Finding the pressure that gives Li2Cd2AsN (R3m) a chosen volume per atom

The question: at which pressure does the volume per atom of Li2Cd2AsN (R3m) reach 14.5 Å³, within 0.1 Å³? Calculations with PBE in SIESTA answer it. Runs are available only at 0, 5, 10 and 15 GPa.

The first run, at 0 GPa, gives 17.2 Å³. At this point the value is too high. A known fact helps here: pressure lowers the volume per atom. It points the search toward 10 GPa. The value for 10 GPa is 15.1 Å³. Draw a straight line through the last two results. It meets the target near 12.9 GPa. We run the nearest setting, 15 GPa, and get 14.5 Å³. So 15 GPa is the answer: it gives 14.5 Å³. The search used three runs.

The runs above are summarized in the table below. They appear in the order in which they were made.

| pressure (GPa) | volume per atom (Å³) |
|---|---|
| 0 | 17.2 |
| 10 | 15.1 |
| 15 | 14.5 |